**Share of Ti replaced by Nb and the lattice parameter a of ZrTi2 (P-6m2)**

For ZrTi2 (P-6m2), which share of Ti replaced by Nb gives a lattice parameter a of 4.724 Å, within 0.010 Å? Each run is an r2SCAN calculation in GPAW 26.7.0. The calculations can be done at 0, 25, 50, 75 and 100 % and at no other setting.

The search begins at 75 %, with a result of 4.896 Å. A second run is needed to find the direction, since the value is too high. At 100 % it gives 4.940 Å.

The last change made things worse. Going the other way, the run at 25 % gives 4.779 Å. The value moved toward the target but did not reach it. A run further on, at 0 %, gives 4.729 Å. The result is close enough to the target 4.724 Å. No further run is needed.

All runs are collected below. They appear in the order in which they were made.

```
share replaced (%)  a (Å)
75                  4.896
100                 4.940
25                  4.779
0                   4.729
```